Using PET-OMat-S in UPET, we look for the pressure that brings the lattice parameter c of SrCaRu2O6 (I-42m) to 7.805 Å, within 0.006 Å. Runs are available at 0, 4, 8 and 12 GPa and at no other setting, so the answer must be one of these.

At 8 GPa, our first run yields 7.839 Å. So far the result is too high. We know that pressure usually shortens the lattice parameters. This points us to 12 GPa, and the run there gives 7.805 Å. That value lies close enough to the target, 7.805 Å, and we stop after two runs.